**Target birefringence of KTlBr2 (P-3m1): search over biaxial strain in the (0001) plane**

The biaxial strain in the (0001) plane at which the birefringence of KTlBr2 (P-3m1) comes to -0.0241, within 0.0007, is sought. Calculations were performed with PBEsol in Quantum ESPRESSO. No settings other than -0.5, 0, +0.5 and +1 % were considered in the calculations.

The first run, at 0 %, gives -0.0211.
As the value is too high and a single run gives no direction, a further run at +1 % is required. It gives -0.0290.
The last two runs, joined by a straight line, place the target at about +0.38 %. At +0.5 %, the nearest setting available, -0.0237 is obtained.
The target -0.0241 is thereby reached within the tolerance, and no further runs were made.